# The volume per atom across crystals that contain molybdenum and the search for a target value

We ask which of 14 crystals that contain molybdenum has a volume per atom of 19.83 Å³, within 0.40 Å³, and calculate the volume per atom one candidate at a time with MACE-MPA-0+D3(BJ) in MACE.

We start from the mean atomic mass, which the table gives for each candidate.

| candidate | mean atomic mass (u) |
|---|---|
| WMo3Se4S4 (P3m1) | 76.32 |
| MgMoH2O5 (P-1) | 22.47 |
| W3MoS8 (Pmm2) | 75.33 |
| WMoTeS3 (Pmn2_1) | 83.93 |
| Mo2TeSe3 (P3m1) | 92.74 |
| WMoSe4 (Cm) | 99.28 |
| Mo2SeS3 (P2/m) | 61.18 |
| WMo3Se8 (Imm2) | 91.95 |
| WMoS4 (P-3m1) | 68.01 |
| WMoS4 (Pmmn) | 68.01 |
| Cr2MoSi6 (C222) | 40.94 |
| WMoSe4 (Pmma) | 99.28 |
| WMoTe2SeS (P3m1) | 107.67 |
| Mo2TeS3 (P-6m2) | 69.28 |

Earlier work on crystals that contain molybdenum shows the volume per atom mostly rising together with the mean atomic mass, so candidates with a higher mean atomic mass are expected to have a larger volume per atom.

1. Our first calculation, on W3MoS8, returns 17.95 Å³.
2. Too low. The next candidate, WMo3Se8, has a higher mean atomic mass (91.95 u) and yields 20.49 Å³.
3. A linear estimate from the last two results suggests a mean atomic mass of about 87.63 u. Among those left, WMoTeS3 is nearest, at 83.93 u. Its result is 19.67 Å³.

It is the crystal the search is after, so no further candidate is checked.